The question here is which of 11 films with (100) faces has an ionisation energy of 8.548 eV, within 0.200 eV, where the ionisation energy is calculated with LDA in GPAW one candidate at a time.

For each candidate, the mean nearest-neighbour distance is known from earlier work, and the table below summarises it.

```
candidate,crystal structure,film,mean nearest-neighbour distance (Å)
BeGaAgS3(100),P-1,14.6 Å,2.168
HfTiO4(100),I-4m2,7.7 Å,1.887
CsPbBr3(100),I4/mcm,15.9 Å,2.995
HfO2(100),P4_2/nmc,7.1 Å,1.993
Si2GeC(100),Pmn2_1,10.1 Å,1.982
K2NiAs2(100),Cmcm,6.4 Å,2.596
ScIn3Te4(100),I-42m,12.4 Å,2.919
GeO2(100),rutile,11.0 Å,1.853
Al3As2P(100),I-4m2,9.9 Å,2.379
CuBiSeO(100),P4/nmm,3.9 Å,2.196
RbGaF4(100),I-4m2,11.1 Å,1.969
```

Since earlier results for films with (100) faces show that those with a larger mean nearest-neighbour distance mostly have a lower ionisation energy, we let the mean nearest-neighbour distance guide which candidate comes next. A first calculation for ScIn3Te4(100) gives an ionisation energy of 5.212 eV. Because the result is too low, we choose CuBiSeO(100) next, whose mean nearest-neighbour distance of 2.196 Å is smaller. Its value is 3.979 eV. The result for CuBiSeO(100) moved away from the target, against the rule of thumb, so the mean nearest-neighbour distance is clearly not all that counts. The search continues. Because the result is too low, we choose GeO2(100) next, whose mean nearest-neighbour distance of 1.853 Å is smaller. Its value is 8.661 eV. Since the result agrees with the target value, 8.548 eV, within the tolerance, this is the crystal we wanted.